# Pressure of HfO2 (fluorite) as a function of biaxial strain in the plane normal to [001]

Aim: to find the biaxial strain in the plane normal to [001] at which the pressure of HfO2 (fluorite) reaches 6.6 GPa, within 0.7 GPa. Method: PBEsol calculations in the unnamed plane-wave code. Only the settings -1.5, -0.5, +1.5 and +2 % are available for the calculations.

An initial run at -0.5 % returns 2.2 GPa.

At this stage the result is too low, and stretching a crystal lowers the pressure in it. Setting -1.5 % is therefore run next. It gives 6.8 GPa.

This is within the tolerance, and the search ends.